To locate the strain along [0001] under uniaxial stress that brings the mean nearest-neighbour distance of CoPdSO (R3m) to 2.0398 Å (tolerance 0.0020 Å), we carried out a series of AM05 calculations with SIESTA 5.4.2. Calculations are available only at the following settings: -2.4, -1.2, 0, +1.2 and +2.4 %.

The first setting, 0 %, gives a value of 2.0221 Å.
It is known that stretching a crystal usually moves its atoms apart. As the value so far was too low, the search moved to +1.2 %, where the result was 2.0317 Å.
Drawing a straight line through the two most recent runs gives an estimate of about +2.2 %. The nearest setting available is +2.4 %, which yields 2.0406 Å.
The tolerance is thus satisfied, and the search terminates after three runs.